For MoS2 (single layer), I want to know at which share of S replaced by Se the band gap equals 1.813 eV to within 0.020 eV. I run GPAW with LDA at a series of settings to find out. I can only run calculations at the following settings: 0, 25, 50, 75 and 100 %.

I started at 75 %, which gives 1.631 eV.

That is too low, but from one run I cannot yet say which way the setting should change. A second run at 25 % gives 1.762 eV.

From a straight line through the two most recent points, the target should be near 6 %. Running at 0 %, the closest available setting, gives 1.858 eV.

Neither 0 % nor 25 % gives a result within the tolerance, although they are neighbouring settings and the target of 1.813 eV lies between their results. The nearest I can get is 0 %, with 1.858 eV. By a straight line between the two results, the target would be reached at about 12 %.

The runs described in this report are summarised below in the order they were made.

| share replaced (%) | band gap (eV) |
|---|---|
| 75 | 1.631 |
| 25 | 1.762 |
| 0 | 1.858 |